Among 13 crystals that contain scandium, one with a transverse speed of sound of 3.20 km/s, within 0.07 km/s, is sought. The transverse speed of sound is calculated for one candidate at a time at the SevenNet-0+D3(BJ) level with SevenNet 0.13.0.

The table below lists the previously known mean atomic mass of each candidate.

| candidate | mean atomic mass (u) |
|---|---|
| ScTaSiGeO8 (I-4m2) | 37.9 |
| ScGaIn2O6 (R-3) | 44.0 |
| ScAl6InN8 (R-3m) | 27.1 |
| Y2ScInN4 (R3m) | 49.2 |
| YSc4GaN6 (Cm) | 35.2 |
| Sc3AlO6 (R3) | 25.8 |
| Sc2AlGaO6 (Cm) | 28.3 |
| Sc2CdO4 (spinel) | 38.0 |
| Sc2InN3 (Immm) | 41.1 |
| MgSc4ZnO8 (F-43m) | 28.4 |
| Sc2SiGeO7 (Cm) | 27.5 |
| Sc2ZnSe2S2 (Cmm2) | 53.9 |
| ScIn3O6 (R3) | 48.5 |

For crystals that contain scandium, it is known from earlier results that the transverse speed of sound is mostly lower where the mean atomic mass is higher. This relation is applied when candidates are chosen.

A value of 3.96 km/s is obtained for MgSc4ZnO8, the first candidate.

The result lies above the target, and the next candidate is therefore ScTaSiGeO8, whose mean atomic mass is higher at 37.9 u. A value of 3.89 km/s is obtained.

The value exceeds the target, so a candidate with a higher mean atomic mass is chosen. For ScIn3O6 (48.5 u), 3.00 km/s is obtained.

Taking a straight line through the preceding two results, a mean atomic mass near 46.1 u is predicted. Among the remaining crystals, ScGaIn2O6 (44.0 u) is nearest and yields 3.17 km/s.

This crystal is therefore the one sought, and the search was ended after four runs.